### Pressure as a control on the density of In3BP4 (P-43m)

At which pressure does the density of In3BP4 (P-43m) come to 4.712 g/cm³, within 0.005 g/cm³? Calculations with PBEsol in SIESTA are used to answer this. The available settings were limited to 0, 0.5, 1, 1.5 and 2 GPa.

With the setting at 0 GPa, the first result is 4.628 g/cm³. It is known that pressure raises the density. With the current value too low, this points to 0.5 GPa, and the result there is 4.657 g/cm³. Linear estimation from the last two runs gives about 1.45 GPa. At 1.5 GPa, the closest setting available, the result is 4.711 g/cm³. With this value inside the tolerance, the search stops after three runs.